# Selection among crystals of four elements by volume per atom

One of 10 crystals of four elements is to be identified whose volume per atom comes to 27.28 Å³, within 0.60 Å³. The candidates are calculated in turn with r2SCAN in the unnamed code. For all candidates the mean atomic mass is available in advance. It is listed below.

| candidate | structure | mean atomic mass (u) |
|---|---|---|
| HfTi2WSi4 | Pmm2 | 71.3 |
| SrMg2InGe | I4mm | 64.7 |
| BaCe2SnO6 | R3 | 63.2 |
| Ti2NiSi2Ge | C2 | 47.2 |
| HfCdCu2O4 | P-3m1 | 60.2 |
| TaWMo2N2 | P4mm | 97.5 |
| TaGaCd2As4 | Pmm2 | 96.9 |
| Zr2SiGeO8 | Cmm2 | 34.3 |
| CdHgSeS | Pmm2 | 106.0 |
| Ga3AsP2O12 | C2 | 29.9 |

In earlier results for crystals of four elements, the mean atomic mass and the volume per atom mostly rise together, a higher mean atomic mass corresponding to a larger volume per atom. This trend directs the search.

The first candidate is BaCe2SnO6, whose volume per atom comes out as 17.33 Å³. Being below the target, the result points to a crystal with a higher mean atomic mass. For TaWMo2N2, with 97.5 u, the calculation gives 12.13 Å³. The rule of thumb fails for TaWMo2N2, whose result moved away from the target. Factors other than the mean atomic mass evidently contribute, and further candidates are examined. Since the value is too low, the search moves to a higher mean atomic mass and takes CdHgSeS (106.0 u), which yields 27.40 Å³. The crystal thus meets the target of 27.28 Å³, and no further candidate is examined.